A search among crystals that contain oxygen for a prescribed density

Calculations with LDA in ABINIT are used to identify which of 9 crystals that contain oxygen has a density of 3.824 g/cm³, within 0.200 g/cm³. The candidates are treated one at a time.

The following table gives the mean atomic mass of every candidate, which is known in advance.

| candidate | structure | mean atomic mass (u) |
|---|---|---|
| BaTi2PbO6 | I4mm | 53.6 |
| SrCaHf2O6 | P4/mmm | 58.1 |
| SrCu2O2 | I4_1/amd | 49.3 |
| BaMoO4 | I4_1/a | 49.5 |
| SnO2 | P4_2/nmc | 50.2 |
| K2TaNbO6 | Fm-3m | 44.8 |
| Al2O3 | Cmc2_1 | 20.4 |
| ZrTiPb2O6 | I4mm | 64.9 |
| MgZnO2 | R3m | 30.4 |

In earlier results for crystals that contain oxygen, the mean atomic mass and the density mostly rise together: a higher mean atomic mass goes with a higher density. This is used to select candidates.

A first calculation for ZrTiPb2O6 yields 8.349 g/cm³. This is too high, so a crystal with a lower mean atomic mass is taken next: MgZnO2, whose mean atomic mass is 30.4 u. It gives 4.439 g/cm³. A straight line through the last two results puts the target at a mean atomic mass of about 25.0 u. Of those left, Al2O3 (Cmc2_1) comes nearest (20.4 u), and it gives 2.650 g/cm³. The search ends here without a match. Taken together with the guiding rule, the results so far place the mean atomic mass of the wanted crystal between 20.4 u and 30.4 u, yet none of the untried candidates falls in this interval. The closest result, obtained after three runs, was that of MgZnO2, at 4.439 g/cm³.